We want the Young's modulus of SiO2 (rutile) to be 524 GPa, within 1 GPa, and vary the strain along [100] under uniaxial stress to get there. The calculations use PBEsol in Quantum ESPRESSO. The available settings are -1, 0, +1 and +2 %. Runs at other values are not possible.

At 0 % the result is 516 GPa. Too low. One run alone does not tell which way to move, so a second run follows at +1 %, giving 509 GPa. A linear estimate through the two latest runs points to about -1.1 %. Taking the nearest setting, -1 %, we obtain 524 GPa. That is close enough to the target 524 GPa, and the search ends after three runs.